Target: a maximum zone-centre phonon frequency without LO shift of 352.12 cm⁻¹ for SnS2 (single layer), within 2.00 cm⁻¹. Setting varied: biaxial strain in its plane. Method: LDA in GPAW 26.7.0. Values are available at -2.4, -1.2, 0, +1.2 and +2.4 %. Other settings have no entries.

First run: at 0 %, 360.90 cm⁻¹.

This is too high. One run does not show which way to go, so a second run is made at -2.4 %. It gives 378.09 cm⁻¹.

A straight line through the last two runs reaches the target at about +1.2 %. The nearest available setting is +1.2 %. It gives 352.30 cm⁻¹.

This is close enough to 352.12 cm⁻¹. The search is complete.